### Tuning the mean nearest-neighbour distance of KCu4S3 (P4/mmm) by biaxial strain in the (001) plane

For KCu4S3 (P4/mmm), the biaxial strain in the (001) plane is varied until the mean nearest-neighbour distance is within 0.0009 Å of 2.4173 Å. The runs use PBEsol in the unnamed plane-wave code. The available settings are limited to -2, -1, 0, +1 and +2 %.

Starting at 0 %, the result is 2.4216 Å.

The last result is too high. Given that stretching a crystal usually moves its atoms apart, the search moves to -2 %. This setting yields 2.4136 Å.

A straight line through the last two runs reaches the target at about -1.1 %. The nearest available setting is -1 %, which gives 2.4173 Å.

This run is within the tolerance. No further settings are tried.